**The maximum zone-centre phonon frequency without LO shift of BaSb2O6 (P-31m) as a function of biaxial strain in the (0001) plane**

Using PBE in the unnamed plane-wave code, we search for the biaxial strain in the (0001) plane that gives BaSb2O6 (P-31m) a maximum zone-centre phonon frequency without LO shift of 616.1 cm⁻¹, within 1.0 cm⁻¹. Only the settings -1.2, 0, +1.2 and +2.4 % were available for the calculations.

We start at +2.4 %, which gives 605.1 cm⁻¹.
With the first run at an extreme setting and its value too low, every remaining setting lies on one side of it. Of these, we take 0 % next, and it gives 616.4 cm⁻¹.
The result is within the tolerance, so the search is complete after two runs in total.
To hit 616.1 cm⁻¹ exactly, interpolation between the runs suggests about +0.06 %.